At which strain along [111] under uniaxial stress does the volume per atom of Al3Rh (Cu3Au type) come to 14.61 Å³, within 0.01 Å³? I used PET-OMat-S calculations in UPET 0.3.1 to find out. I can only run the calculation at the following settings: -2, -1, 0, +1 and +2 %.

A first calculation at +1 % gives 14.56 Å³. The current value is too low. From physics, stretching a crystal usually gives it more volume. The next setting is therefore +2 %, and there the value is 14.61 Å³. This is within the tolerance, so I ended the search here.